Here I looked for the biaxial strain in the (11-20) plane that gives ZnTe (P6_422) a density of 6.37 g/cm³, allowing a deviation of 0.02 g/cm³. All runs used WC in SIESTA. Keep in mind that we can only run the calculations at -2.4, -1.2, 0, +1.2 and +2.4 %, so the answer has to be one of those settings.

Starting at +2.4 %, the value is 6.27 g/cm³. The current result is too low, and stretching a crystal usually lowers its density. Putting those two together, the next setting to try was 0 %. It gave 6.44 g/cm³. The last two points, joined by a straight line, hit the target at about +1.0 %. The nearest setting to that is +1.2 %, which comes out at 6.36 g/cm³. This result is within the tolerance, which ends the search.

Here are the same runs again as a table, in the order they were done.

| strain (%) | density (g/cm³) |
|---|---|
| 2.4 | 6.27 |
| 0 | 6.44 |
| 1.2 | 6.36 |